Goal: an effective hole mass of 0.662 mₑ, within 0.070 mₑ, among 9 crystals of four elements. Candidates are run singly with LDA in Quantum ESPRESSO. Crystal structures were relaxed beforehand with PBEsol. The band gap of each candidate is known from earlier calculations and is listed below.

| candidate | structure | band gap (eV) |
|---|---|---|
| Ba2ScNbO6 | Amm2 | 1.383 |
| MgZn6HgS8 | P3m1 | 0.956 |
| YSc3B4O12 | R32 | 4.512 |
| Al2GeSnO6 | R3 | 1.397 |
| NaLiSi4N6 | Cm | 4.546 |
| BaHf2PbO6 | Amm2 | 3.748 |
| HfTiPb2O6 | P4mm | 2.434 |
| LiScSeS | P-6m2 | 0.719 |
| Zn6BeHgS8 | P3m1 | 1.086 |

Earlier results for crystals of four elements show that those with a larger band gap mostly have a larger effective hole mass. This guides the choice of the next candidate. The search starts with Ba2ScNbO6: effective hole mass is 1.646 mₑ. LiScSeS follows, chosen for its smaller band gap of 0.719 eV. Result: 0.635 mₑ. This is close enough to 0.662 mₑ. The crystal sought has been found after two runs.